Among 12 crystals of space group P-3m1, one with a formation energy of -1.206 eV/atom ± 0.080 eV/atom is to be found. r2SCAN calculations in VASP are made for one candidate at a time.

Values of mean nearest-neighbour distance, known for each candidate from previous calculations, are summarised in the following table.

| candidate | mean nearest-neighbour distance (Å) |
|---|---|
| SrCd2Si2 | 2.778 |
| PdPtTe2 | 2.800 |
| ZrAlWC | 2.340 |
| Al2GaInSe6 | 2.521 |
| Hf2NbCN2 | 2.256 |
| Al3Pt2 | 2.511 |
| Nb4W5 | 2.748 |
| ZrTiVN3 | 2.140 |
| Sr3HfTi2O9 | 2.125 |
| Zr2SN2 | 2.275 |
| Bi2O3 | 2.373 |
| Be2PbS3 | 2.440 |

The candidates were chosen with the help of a trend seen in earlier results for crystals of space group P-3m1: where the mean nearest-neighbour distance is larger, the formation energy is mostly higher as well.

1. For PdPtTe2, the first candidate, a formation energy of -0.298 eV/atom is calculated.
2. The value lies above the target, and a candidate with a smaller mean nearest-neighbour distance is taken: Al2GaInSe6 (2.521 Å), which gives -0.669 eV/atom.
3. Since the value is too high, a smaller mean nearest-neighbour distance is looked for. Bi2O3 (2.373 Å) is chosen and gives -1.222 eV/atom.

This crystal matches the target of -1.206 eV/atom within the tolerance and is taken as the result of the search.